Targeting a given change in volume per atom within hafnium-doped crystals that contain carbon

The search covers 13 hafnium-doped crystals that contain carbon, with the aim of finding a change in volume per atom of -1.92 % (tolerance 0.07 %). Candidates were calculated one after another with PET-OMat-S in UPET.

Earlier calculations give the following values of the distance to the site's neighbours for the candidates.

```
candidate  crystal structure                                                             defect  mean distance to neighbours (Å)
Ti6TaVC4                  Cm                                         Hf-doped, cell of 24 atoms                            2.224
Ti3AlC                 Pm-3m                                         Hf-doped, cell of 40 atoms                            2.175
TiTaNb2C4               P2/m                                         Hf-doped, cell of 32 atoms                            2.255
ZrCdSeC                 P3m1                                         Hf-doped, cell of 36 atoms                            1.990
TiC                rock salt                                         Hf-doped, cell of 32 atoms                            2.229
TiWC                    P3m1                                         Hf-doped, cell of 27 atoms                            2.190
Zr3CN                    R-3                                         Hf-doped, cell of 30 atoms                            2.287
Ti5Al2C3                R-3m                                         Hf-doped, cell of 40 atoms                            2.253
ZrTaC2                 P-3m1                                         Hf-doped, cell of 36 atoms                            2.313
YC2                     Immm  Hf-doped, +1% biaxial strain in the (100) plane, cell of 24 atoms                            2.534
ZrWC                    P3m1                                         Hf-doped, cell of 27 atoms                            2.257
TiVCN                    R3m                                         Hf-doped, cell of 28 atoms                            2.188
TiNbAlC                P-3m1                                         Hf-doped, cell of 32 atoms                            2.225
```

Among hafnium-doped crystals that contain carbon, a larger distance to the site's neighbours has mostly gone with a smaller change in volume per atom in earlier results, and the selection was made accordingly.

Starting with Hf-doped ZrWC, the change in volume per atom comes out as -0.25 %.

To lower the result, a candidate with a larger distance to the site's neighbours was selected: Hf-doped YC2, with 2.534 Å. It gives -1.91 %.

The result matches the target of -1.92 % within the tolerance, so this is the crystal sought.